There are 12 crystals that contain indium to choose from. We want one whose volume per atom is 9.183 Å³, to within 0.600 Å³. The volume per atom is calculated for each candidate in turn, with VASP at the PBEsol level. Each candidate comes with a known mean atomic mass, shown here.

\begin{tabular}{lrr}
\hline
candidate & structure & mean atomic mass (u) \\
\hline
Ta3InC & Pm-3m & 134 \\
ZrInCu2 & Heusler & 83 \\
Al2In5As6P & Imm2 & 79 \\
Li3InCo2O6 & C2/m & 29 \\
InFeCo2 & P4/mmm & 72 \\
InCu & P4/mmm & 89 \\
InCoNi2Sb & P3m1 & 83 \\
Ga2InSbAs2 & P3m1 & 88 \\
NaInB2C2 & P-3m1 & 31 \\
InAgSe2 & I4\_1/amd & 95 \\
AlIn4BP6 & P3m1 & 57 \\
Li4In2CoAg & R3m & 53 \\
\hline
\end{tabular}

In earlier results for crystals that contain indium, candidates whose mean atomic mass is higher mostly have a volume per atom that is larger. We rely on this when choosing.

We start with InAgSe2. The result is 21.746 Å³. The result is above the target. The next candidate should have a lower mean atomic mass. We take NaInB2C2, whose mean atomic mass is 31 u, and get 10.857 Å³. Since the value is too high, we look for a lower mean atomic mass. Li3InCo2O6 has 29 u. It gives 8.914 Å³. The result is close enough to the target. So this crystal is the one we wanted.